Task: find the share of Si replaced by Ga at which the lattice parameter a of SiC (R-3m) reached 3.075 Å, within 0.001 Å. Calculations were run with PET-MAD-S 1.6 in UPET 0.3.1. Settings available for the runs: 0, 3.85, 7.14 and 12.5 %. Nothing in between could be run.

Run 1 was made at 12.5 % and gave 3.102 Å. The first run had used a setting at one end of the range, and its result was too high. Only settings on one side were left, so 3.85 % came next. It gave 3.084 Å. Still short of the target after a step in the right direction, so the setting was moved on to 0 %. Result: 3.075 Å. That met the target within the tolerance. The search was closed after three runs.